To identify a crystal with a maximum zone-centre phonon frequency without LO shift of 423.96 cm⁻¹ (tolerance 10.00 cm⁻¹) among 10 crystals of two elements, PBE calculations were run in CP2K for one candidate at a time. The table below lists the mean atomic mass, known in advance for each candidate.

```
candidate    structure  mean atomic mass (u)
ZrHf              Cmmm                   135
Ti3Sn            Fm-3m                    66
SrSe         rock salt                    83
OsSe2             Pnnm                   116
AlP        zinc blende                    29
SiGe2             C2/m                    58
PbBi         rock salt                   208
ZrSe2            I-42d                    83
NbGe2           I4/mmm                    79
BAs        zinc blende                    43
```

Candidates were selected using the trend found earlier for crystals of two elements: a higher mean atomic mass mostly came with a lower maximum zone-centre phonon frequency without LO shift.

The initial candidate, Ti3Sn, gave a maximum zone-centre phonon frequency without LO shift of 232.96 cm⁻¹. The value was below the target. A crystal with a lower mean atomic mass, AlP at 29 u, was calculated next and yielded 429.96 cm⁻¹. This crystal met the requirement, and the search ended after two runs.